Using PET-OMAD-S in UPET 0.3.1, we calculate the elastic constant C13 of 14 crystals of space group P-3m1 one by one until a value of 134.34 GPa, within 7.00 GPa, is found.

Values of volume per atom for all candidates, known from earlier calculations, are collected in the table below.

| candidate | volume per atom (Å³) |
|---|---|
| Mg3As2 | 20.98 |
| BaMg2P2 | 24.55 |
| Zr2HfN3 | 11.64 |
| Ta2VC3 | 10.23 |
| Al2In | 19.60 |
| TaMoC2 | 10.78 |
| Hf2TiC2N | 11.24 |
| Nb2BiSbS4 | 20.76 |
| Cd5PbSe6 | 23.27 |
| ZnPtGe2 | 17.64 |
| ZrTa2N3 | 10.86 |
| ScInN2 | 11.85 |
| YSc5N6 | 11.65 |
| NbPbC2 | 16.69 |

Earlier results for crystals of space group P-3m1 link a larger volume per atom to a lower elastic constant C13 in most cases, and the candidates are chosen accordingly.

As the first candidate, Mg3As2 has an elastic constant C13 of 29.98 GPa.

Since the result falls short of the target, the next candidate has a smaller volume per atom. This is NbPbC2 (16.69 Å³), which gives 17.50 GPa.

Against the rule of thumb, NbPbC2 leads away from the target, indicating that the volume per atom alone does not decide the result. We continue the search. To raise the result, we select Ta2VC3, with a smaller volume per atom of 10.23 Å³. Its value is 216.94 GPa.

A straight line through the last two results puts the target at a volume per atom of about 12.91 Å³. Of the remaining candidates, ScInN2 comes nearest (11.85 Å³), and it gives 96.51 GPa.

The linear estimate from the last two results places the target near a volume per atom of 11.34 Å³. The closest remaining candidate is Hf2TiC2N, at 11.24 Å³, which yields 133.84 GPa.

It is the crystal that was looked for, and the search ends here.